We run ABINIT 10.8.3 with PBEsol at several values of the share of Al replaced by Ga until the band gap of AlN (wurtzite) lies within 0.10 eV of 4.06 eV. We restrict the calculations to the settings 0, 25, 50, 75 and 100 %, since the setup admits no others.

We begin with a run at 75 %. It gives 2.33 eV. Too low. A single run gives no direction, so we add a run at 100 %, which yields 1.92 eV. The last step goes the wrong way, so we move to 25 %, on the other side. It gives 3.31 eV. We keep the direction and extend it to 0 %. The result is 4.10 eV. With this result inside the tolerance around the target of 4.06 eV, the search concludes after four runs.